## Finding a wanted heat capacity at 300 K among crystals that contain strontium

The task is to find, among 10 crystals that contain strontium, a crystal with a heat capacity at 300 K of 25.10 J/(K·mol of atoms), within 0.20 J/(K·mol of atoms). Each candidate is calculated in turn with PET-OMAD-S in UPET.

Here are the candidates together with their known mean atomic mass.

```
candidate	structure	mean atomic mass (u)
SrAl2H2	P-3m1	28.7
SrMo2PbO8	I-4	51.2
SrGa4	Fmmm	73.3
SrWS4	I4_1/a	66.6
Sr4TeS3	Pm-3m	71.8
Sr6BiSbN2	Fm-3m	88.4
SrCaCd4P4	C2/m	70.1
SrHCl	P4/nmm	41.4
SrHgO2	R-3m	80.1
Sr2CaBi2	P-3m1	126.7
```

Earlier results for crystals that contain strontium show that those with a higher mean atomic mass mostly have a higher heat capacity at 300 K. We use this to guide the choice. For Sr4TeS3, the first candidate, we obtain 24.64 J/(K·mol of atoms). We need to go up, so we try a higher mean atomic mass: SrGa4 at 73.3 u, which gives 25.20 J/(K·mol of atoms). With this result within the tolerance, we have found our crystal after two runs in total.